The task is to find which of 11 films that contain gallium has an ionisation energy of 5.79 eV, within 0.08 eV. The ionisation energy is calculated for one candidate at a time with PBEsol in VASP. From previous calculations, the following values of the band gap are known for the candidates.

| candidate | crystal structure | film | band gap (eV) |
|---|---|---|---|
| AlGa2AsP2(010) | Imm2 | 7.8 Å | 1.0 |
| GaInSeS(100) | Pmn2_1 | 7.7 Å | 1.1 |
| GaBN2(11-20) | P3m1 | 5.7 Å | 1.9 |
| AlGa2SbAs2(100) | I-4m2 | 4.1 Å | 1.0 |
| Ga3Sb2P(11-20) | P3m1 | 8.3 Å | 0.7 |
| ScGaIn2N4(11-20) | – | 7 Å, Ga at the surface | 1.4 |
| Ga2O3(10-11) | R-3c | 8.3 Å | 2.0 |
| YGaO3(001) | C2/m | 18.1 Å | 1.6 |
| Sc3GaIn2N6(010) | C2/m | 9.6 Å | 0.7 |
| GaAgTe2(110) | I-42d | 8.9 Å | 1.2 |
| GaAlN2(010) | Cm | 4.7 Å | 1.6 |

Previous results for films that contain gallium point to a common tendency, namely that a larger band gap mostly accompanies a higher ionisation energy. This informs the choice. First, GaAgTe2(110) was calculated, giving 5.16 eV. The result falls short of the target. The next candidate is therefore YGaO3(001), whose band gap is larger at 1.6 eV. Its result was 6.69 eV. The straight line through the two latest results met the target at a band gap of about 1.4 eV, and ScGaIn2N4(11-20), at 1.4 eV, was the nearest candidate left. It gave 5.74 eV. The result matches the target of 5.79 eV, so this is the crystal that was looked for. The search took three runs.